The task is to find which of 11 point defects in crystals that contain bromine has a gap between filled and empty levels of 5.041 eV, within 0.200 eV. We calculate the gap between filled and empty levels for one candidate at a time with r2SCAN in VASP 6.6.1. Earlier calculations give the distance to the site's neighbours for each of the candidates, as listed below.

| candidate | crystal structure | defect | mean distance to neighbours (Å) |
|---|---|---|---|
| RbBr | rock salt | I-doped, cell of 32 atoms | 3.578 |
| Cs2AgBiBr6 | Fm-3m | Mg-doped, cell of 40 atoms | 2.715 |
| Rb2SnBr6 | Fm-3m | In-doped, cell of 36 atoms | 2.681 |
| K2BrCl | R-3m | O-doped, cell of 28 atoms | 2.993 |
| KBrO3 | R3m | Na-doped, cell of 35 atoms | 2.879 |
| Cu2HgBr4 | I-42m | Cd-doped, cell of 35 atoms | 2.637 |
| PbSbS2Br | C2/m | As-doped, cell of 30 atoms | 2.842 |
| CsRbIBr | P4/mmm | Cl-doped, cell of 32 atoms | 3.627 |
| CsCdBr3 | P6_3/mmc | Sb-doped, cell of 30 atoms | 2.997 |
| KBr | CsCl type | Cl-doped, cell of 32 atoms | 3.387 |
| Na5BrCl4 | R-3m | K-doped, cell of 30 atoms | 3.049 |

For point defects in crystals that contain bromine, earlier results suggest that the distance to the site's neighbours and the gap between filled and empty levels rise together: a larger distance to the site's neighbours mostly means a larger gap between filled and empty levels. The choice of candidate follows this rule.

1. We start with Na-doped KBrO3, which gives 4.043 eV.
2. Too low. We pick K-doped Na5BrCl4, whose distance to the site's neighbours is larger at 3.049 Å, and obtain 5.026 eV.

That matches the target within the tolerance, and the search ends with this crystal.